The task is to find, among 12 crystals of space group P4/mmm, a crystal whose density is 6.255 g/cm³ within 0.200 g/cm³. Each candidate is computed in turn with PBE in the unnamed code. We start from the mean atomic mass, which is known for all candidates:

```
candidate  mean atomic mass (u)
CoNi3Si8                     38
NiPt5                       172
GaAl3N4                      26
CaSc                         43
PtSe2                       118
Ga2S                         57
ZnGeO2                       43
K2Be2Pt                      58
InCdS2O                      61
GeSn5                       111
GaSb                         96
ZnSnN                        66
```

For crystals of space group P4/mmm, a higher mean atomic mass mostly goes with a higher density, as earlier results show. We use this to choose.

The first candidate is Ga2S, whose density comes out as 3.313 g/cm³.

To bring the value up, the next candidate has a higher mean atomic mass: GaSb (96 u). It returns 6.334 g/cm³.

Since this crystal meets the target, the search is complete after two runs.